## Search over share of Se replaced by Te for a wanted mean nearest-neighbour distance of GeSnSe4 (single layer)

The share of Se replaced by Te at which the mean nearest-neighbour distance of GeSnSe4 (single layer) reaches 2.818 Å, within 0.020 Å, was determined by calculations with MACE-MPA-0 in MACE. Runs can only be carried out at the following settings: 0, 25, 50, 75 and 100 %.

At 100 %, the first run gave 2.876 Å. Since the first run already used an extreme setting and its value came out too high, the search could only continue in one direction. The next run was made at 50 %, which gave 2.746 Å. A linear estimate from the last two runs puts the target at about 78 %, so the nearest setting available, 75 %, was used next. It gave 2.784 Å. No setting was found that meets the tolerance. The target of 2.818 Å lies between the results for the neighbouring settings 75 % and 100 %, but neither is close enough. The closest is 75 %, with 2.784 Å. A straight line between the two results reaches the target at about 84 %.